We search 14 crystals of space group P4/nmm for one with an elastic constant C33 of 83.0 GPa (to within 10.0 GPa), calculating candidates one by one with PBE in VASP.

For each candidate, the mean nearest-neighbour distance is already known from earlier calculations:

| candidate | mean nearest-neighbour distance (Å) |
|---|---|
| LiBeAs | 2.44 |
| ZrSiO | 2.25 |
| WSiAs | 2.58 |
| TaVN | 2.13 |
| NaLiTe | 2.93 |
| LiBeP | 2.34 |
| ZrSiSe | 2.69 |
| ZrSiS | 2.62 |
| YInN2 | 2.31 |
| LaZnSbO | 2.58 |
| ZrSiTe | 2.79 |
| BeInP | 2.50 |
| LaHS | 2.65 |
| NbAsO5 | 1.72 |

Among crystals of space group P4/nmm, a larger mean nearest-neighbour distance has mostly gone with a lower elastic constant C33 in earlier results. We use this to pick candidates. The first result, for WSiAs, is 272.9 GPa. The result is above the target. Next is NaLiTe, with a larger mean nearest-neighbour distance of 2.93 Å, giving 39.9 GPa. By a linear estimate the target lies at a mean nearest-neighbour distance of about 2.87 Å. ZrSiTe (2.79 Å) is the nearest candidate left and gives 20.3 GPa. The result for ZrSiTe breaks the rule of thumb, a reminder that the mean nearest-neighbour distance is not the only factor. The search continues. Since the value falls short, we try LaHS, whose mean nearest-neighbour distance is smaller at 2.65 Å. It gives 79.5 GPa. This crystal fits the search, and no further candidates need to be checked.